Among 11 crystals that contain aluminium, we look for a maximum zone-centre phonon frequency without LO shift of 438.8 cm⁻¹ within 20.0 cm⁻¹. Candidates are run one after another with PBEsol in VASP.

For each candidate, the bulk modulus from earlier calculations is as follows.

\begin{tabular}{lrr}
\hline
candidate & structure & bulk modulus (GPa) \\
\hline
CaMgAl4O8 & F-43m & 179.14 \\
Hf2Al3Ir & R-3m & 163.77 \\
AlB4Sb4N & R3m & 106.92 \\
LaYAl2O6 & P-3m1 & 168.49 \\
Al6CuW & P4/mmm & 119.63 \\
Al5GaN6 & P31m & 200.12 \\
Al2AsP & Cm & 79.35 \\
ScAlAg2 & Heusler & 107.31 \\
Hf2AlC & R-3m & 141.12 \\
Al3InSb2As2 & Pmm2 & 58.25 \\
MgAl2S4 & spinel & 85.05 \\
\hline
\end{tabular}

Earlier results for crystals that contain aluminium show that those with a higher bulk modulus mostly have a higher maximum zone-centre phonon frequency without LO shift. This guides the choice of candidates.

1. First up is AlB4Sb4N: 838.9 cm⁻¹.
2. Above target, so we choose a lower bulk modulus. Al3InSb2As2 (58.25 GPa) gives 346.4 cm⁻¹.
3. A straight line through the last two results puts the target at a bulk modulus of about 67.38 GPa. Of the candidates left, Al2AsP comes nearest with 79.35 GPa, and it gives 428.2 cm⁻¹.

That matches the target of 438.8 cm⁻¹, and the search among crystals stops here.